The question is which share of Se replaced by S gives Se (Pm-3m) a mean nearest-neighbour distance of 2.728 Å, to within 0.010 Å, and it is answered by PBEsol calculations in ABINIT 10.8.3. Calculations are available only at 0, 25, 50, 75 and 100 %, so the answer has to be chosen from among these settings.

We begin at 75 % and obtain 2.611 Å.

The value is below the target, but one run alone does not show the direction, so we try 50 % next and obtain 2.643 Å.

Since the last step helped without reaching the target, we continue in the same direction to 25 %. The result is 2.730 Å.

The result agrees with 2.728 Å to within the tolerance, and no further runs are needed.

An interpolation between the runs puts exactly 2.728 Å at roughly 25.6 %.

Each run mentioned above appears once in the table that follows, in the order it was done.

\begin{tabular}{lr}
\hline
share replaced (\%) & mean nearest-neighbour distance (Å) \\
\hline
75 & 2.611 \\
50 & 2.643 \\
25 & 2.730 \\
\hline
\end{tabular}